**Search among films that contain gallium for a target ionisation energy**

This search runs through 11 films that contain gallium one at a time, calculating the ionisation energy with LDA in Quantum ESPRESSO, until one gives 5.325 eV within 0.100 eV. The crystal structures were relaxed beforehand with PBE.

Known values of the band gap, from previous calculations, for all candidates:

| candidate | crystal structure | film | band gap (eV) |
|---|---|---|---|
| GaAlP2(11-20) | P3m1 | 9.7 Å | 1.54 |
| GaAlN2(11-20) | P3m1 | 9.5 Å | 2.21 |
| GaInSb2(11-20) | P3m1 | 9.1 Å | 0.87 |
| AgGaS2(110) | I-42d | 8.2 Å | 1.46 |
| Al2GaP2N(100) | I-4m2 | 7.3 Å | 0.77 |
| Ga2O3(0001) | R-3c | 6.8 Å | 2.79 |
| Sc2GaN3(10-10) | P-3m1 | 5.5 Å | 1.95 |
| GaIn2Sb3(100) | I-4m2 | 9.2 Å | 0.40 |
| GaInAsP(11-20) | R3m | 8.3 Å | 1.05 |
| GaPO4(100) | I-4 | 10.0 Å | 3.01 |
| Ga2SiGeO7(010) | Cm | 12.2 Å | 1.85 |

Previous results on films that contain gallium indicate that the ionisation energy is mostly higher when the band gap is larger. This trend directs the search.

The calculation for Al2GaP2N(100) comes first and yields 5.183 eV. Since the value is below the target, the search moves to a larger band gap. GaInSb2(11-20), at 0.87 eV, yields 4.985 eV. The result for GaInSb2(11-20) runs against the expected trend. The band gap does not fully determine the outcome. Further candidates follow. Since the value is below the target, the search moves to a larger band gap. GaInAsP(11-20), at 1.05 eV, yields 5.309 eV. This matches 5.325 eV within the tolerance. The search ends here.